For Fe2CoNi2Pt5 (P4mm), the question was at which biaxial strain in the (100) plane its volume per atom would equal 13.697 Å³, within 0.020 Å³. It was answered with PET-OMat-S calculations run in UPET 0.3.1. Runs were possible only at -1, -0.5, 0, +0.5 and +1 %.

A first run was made at 0 %, giving 13.602 Å³. The value so far was too low. Since stretching a crystal usually gives it more volume, the next run used +0.5 %, which gave 13.695 Å³. Since this lay within the tolerance, the search was complete.